The pressure at which ZnCdO2 (I4_1/amd) reaches a target density

Which pressure yields a density of 7.737 g/cm³ (within 0.020 g/cm³) for ZnCdO2 (I4_1/amd)? We answer with PBEsol calculations in SIESTA. Runs are possible at 0, 2.5, 5 and 10 GPa, and at no other setting.

At 5 GPa, the first calculation yields 7.855 g/cm³.

The current result is too high. We use the fact that pressure raises the density and choose 0 GPa as the next setting. This run gives 7.635 g/cm³.

The last two runs, joined by a straight line, reach the target near 2.3 GPa. The run at 2.5 GPa, the nearest setting, returns 7.751 g/cm³.

The result meets the target 7.737 g/cm³ within the tolerance, and we stop here after three runs.